# Finding the biaxial strain in the (001) plane at which ZrHf3Se8 (Amm2) reaches a target density

To find the biaxial strain in the (001) plane that brings the density of ZrHf3Se8 (Amm2) to 7.66 g/cm³ (tolerance 0.01 g/cm³), we ran a series of PBEsol calculations in the unnamed plane-wave code. Only the settings -1.5, -1, -0.5 and 0 % are accessible in the present set of runs.

Starting from -0.5 %, we obtain 7.61 g/cm³.

At this stage the result was too low. It is known that stretching a crystal usually lowers its density, so -1 % was chosen next, giving 7.66 g/cm³.

The target is thus reached at -1 %, with 7.66 g/cm³, after two runs.